# Finding the right uniaxial strain along z for a target volume per atom of ZnAu (CsCl type)

For ZnAu (CsCl type), which uniaxial strain along z brings the volume per atom to 15.02 Å³, give or take 0.03 Å³? We find out by running PBEsol in the unnamed code. Only the settings -3, -2.5, -2, -1.5, -1, -0.5, 0, +0.5, +1, +1.5, +2, +2.5 and +3 % can actually be computed here.

Our first calculation is at 0 %, and it gives 15.31 Å³. The current value is too high. From physics, stretching a crystal usually gives it more volume, so the search moves on to -2.5 %. The result is 14.93 Å³. From a linear estimate, the target should lie near -1.91 %. The closest setting available is -2 %, giving 15.01 Å³. That meets the target, so we stop after three runs.